Finding the right biaxial strain in the (001) plane for a target mean nearest-neighbour distance of Hg2SeS (Cm)

The question here: at what biaxial strain in the (001) plane does the mean nearest-neighbour distance of Hg2SeS (Cm) reach 2.5884 Å, within 0.0010 Å? We answer it with PBEsol calculations in VASP. In this set of calculations, runs are possible at -1.2, 0, +1.2 and +2.4 % and nowhere in between.

The first run, at 0 %, gives 2.5801 Å.

So far the result is too low. We know that stretching a crystal usually moves its atoms apart. That points us to +2.4 %, and this run gives 2.5964 Å.

The last two runs, joined by a straight line, point to roughly +1.2 %. We take +1.2 %, the nearest option, which gives 2.5880 Å.

This is within the tolerance, and no further runs are needed.